We look for a maximum zone-centre phonon frequency without LO shift of 406.16 cm⁻¹, to within 20.00 cm⁻¹, among 13 crystals that contain magnesium, calculating the candidates one by one with PBEsol in VASP 6.6.1.

For each candidate, the mean nearest-neighbour distance is available from previous calculations and is listed below.

| candidate | structure | mean nearest-neighbour distance (Å) |
|---|---|---|
| SrMg2N2 | P-3m1 | 2.27 |
| LaMg2Te3F | P-6m2 | 2.80 |
| MgMnF4 | Cmmm | 2.01 |
| SrMg2CO | P3m1 | 2.32 |
| MgC2 | I4/mmm | 1.57 |
| MgPbTeSe | R3m | 2.91 |
| CsKMgSe2 | P-4m2 | 2.98 |
| MgCoO2 | R-3m | 2.08 |
| CaMgZn4As4 | P2/m | 2.57 |
| LiMgN | Pnma | 2.10 |
| MgHfS3 | P4mm | 2.42 |
| Mg2AlAgSe4 | I-42m | 2.47 |
| MgZnSe2 | R-3m | 2.67 |

To choose the next candidate, we rely on a trend seen in earlier results for crystals that contain magnesium: a larger mean nearest-neighbour distance mostly comes with a lower maximum zone-centre phonon frequency without LO shift.

Starting with LiMgN, we get 610.32 cm⁻¹. Too high, so we move to a larger mean nearest-neighbour distance and try SrMg2N2 (2.27 Å). Its result is 487.14 cm⁻¹. A linear estimate from the last two results places the target near a mean nearest-neighbour distance of 2.38 Å. The closest remaining candidate is MgHfS3, at 2.42 Å, which gives 402.03 cm⁻¹. Its value matches the target of 406.16 cm⁻¹ within the tolerance, so this is the crystal the search was meant to find.